Calculations with PBE in VASP are used to determine the pressure at which the lattice parameter c of Si3Ge4Sn2C (P3m1) equals 16.35 Å, within 0.02 Å. It is assumed that runs are possible at 0, 2, 4 and 8 GPa and at no other settings.

At 0 GPa, the calculation yields 16.57 Å.

It is known that pressure usually shortens the lattice parameters. With the current value too high, the setting is therefore moved to 2 GPa, and 16.46 Å is obtained.

A straight line through the last two runs reaches the target at about 4.0 GPa. The nearest available setting is 4 GPa, which gives 16.36 Å.

Since this lies within the tolerance, no further run is needed.